I look for a Fermi velocity of 9.293 ×10⁵ m/s, within 0.200 ×10⁵ m/s, among 8 crystals with the bcc structure. Each candidate is calculated separately with r2SCAN+D3(BJ) in VASP.

Each candidate's volume per atom, taken from earlier calculations, is shown below.

| candidate | volume per atom (Å³) |
|---|---|
| Bi | 30.3 |
| Al | 15.8 |
| Li | 20.3 |
| Pb | 30.2 |
| K | 74.1 |
| Sb | 26.2 |
| Ag | 17.0 |
| Ca | 42.5 |

Earlier results for crystals with the bcc structure show that those with a larger volume per atom mostly have a lower Fermi velocity. I use this to choose candidates.

1. I begin with Ca and get a Fermi velocity of 4.148 ×10⁵ m/s.
2. That is below the target. Next is Li, with a smaller volume per atom of 20.3 Å³. Result: 9.158 ×10⁵ m/s.

This crystal meets the target. Done after two runs.